The task here is to pick out, from 11 crystals that contain bismuth, one with an effective hole mass of 0.559 mₑ to within 0.030 mₑ. The effective hole mass is calculated one crystal after another, using r2SCAN+D3(BJ) in the unnamed plane-wave code.

From earlier calculations, the band gap of each candidate is already known:

\begin{tabular}{lrr}
\hline
candidate & structure & band gap (eV) \\
\hline
NbBiC2 & P6\_3mc & 0.558 \\
Bi4Te4SeS & P2/m & 0.580 \\
InBiSe3 & R3m & 1.058 \\
GeBiTe3 & P-31m & 0.542 \\
BiSbTe3 & P2/m & 0.485 \\
LaAl2BiO6 & P4\_2/mcm & 3.427 \\
BiSbS2I2 & Pmn2\_1 & 1.912 \\
Y2Bi2Te3S3 & Pm & 0.881 \\
Al2Bi2Te3S3 & Pm & 0.678 \\
BiBrO & Pnma & 3.120 \\
Bi3SbTe2Se4 & Cm & 0.524 \\
\hline
\end{tabular}

Past results on crystals that contain bismuth point one way. A larger band gap usually comes with a larger effective hole mass, and that helps decide what to try.

Candidate 1 is BiSbTe3, with an effective hole mass of 0.129 mₑ. Too low. Going to a larger band gap, I picked BiSbS2I2 (1.912 eV), which gives 0.646 mₑ. Too high. Going to a smaller band gap, I picked InBiSe3 (1.058 eV), which gives 0.531 mₑ. That is the one. Finished after three runs.